Task: find the share of Cd replaced by Mg at which the transverse speed of sound of CdO (rock salt) reaches 3.365 km/s, within 0.200 km/s. Each trial is a PBEsol calculation in VASP 6.6.1. Keep in mind that calculations are possible at 0, 25, 50, 75 and 100 % only.

We start at 100 % and obtain 5.964 km/s. Since the starting setting was an extreme one and its result came out too high, the search can only move in one direction. Trying 75 % gives 4.298 km/s. Next, a linear estimate from the last two runs gives about 61 %, so the run is made at 50 %. It gives 3.415 km/s. With this, the result is within the tolerance and we stop after three runs.